The question here is at which share of Pd replaced by Li the lattice parameter b of Ni2Pd4Ge3 (Amm2) reaches 10.99 Å, within 0.01 Å. I answered it with PET-OMat-S calculations in UPET. I could run the calculations only at the following settings: 0, 6.25, 12.5 and 25 %.

A first run at 12.5 % resulted in 11.13 Å. Too high a value and no indication of direction led to a second run, at 6.25 %, which yielded 11.04 Å.

A linear estimate from the last two results puts the target near 2.8 %. I used the closest available setting, 0 %, which gave 10.99 Å. With this value inside the tolerance, I ended the search, having made three runs.